Which of these 11 crystals of space group P4/nmm has a density of 3.37 g/cm³, within 0.20 g/cm³? We'll check them one by one, using r2SCAN+D4 in VASP 6.6.1.

First, the mean atomic mass. We already have it for all of them:

| candidate | mean atomic mass (u) |
|---|---|
| KCdSb | 91.09 |
| CsCdSb | 122.36 |
| LaClO | 63.45 |
| MgAgSb | 84.64 |
| BiClO | 86.81 |
| LiHO | 7.98 |
| NaMgAs | 40.74 |
| NaMgSb | 56.35 |
| NaHO | 13.33 |
| BaClF | 63.93 |
| BiBrO | 101.63 |

Here is a useful trend. Among crystals of space group P4/nmm, when the mean atomic mass is higher, the density is mostly higher too. Earlier results show this. We follow it.

We start with BaClF. Its density comes out at 4.59 g/cm³. The value is too high, so we move to a lower mean atomic mass. We take NaMgAs (40.74 u) and get 2.99 g/cm³. Put a straight line through the last two results. It puts the target at a mean atomic mass of about 46.25 u. Of those left, NaMgSb comes closest, at 56.35 u. It gives 3.46 g/cm³. That is within the tolerance of the target. So we have found it, after three runs.